# The lattice parameter b of AlIn3As3P (Pm) as a function of pressure, with a search for a target value

The question is which pressure brings the lattice parameter b of AlIn3As3P (Pm) to 4.159 Å within 0.006 Å. I calculate this with PBE in VASP 6.6.1. The available settings are 0, 1.5, 3, 4.5 and 6 GPa, and I have no runs between them.

The first run, at 3 GPa, gives 4.185 Å.

The last result was too high. Since pressure usually shortens the lattice parameters, the target lies toward 6 GPa, and that run gave 4.131 Å.

A linear estimate from the last two runs puts the target near 4.4 GPa, so I run at 4.5 GPa, the closest available setting. It gives 4.157 Å.

With this, the search is done. The result is within the tolerance, and it took three runs.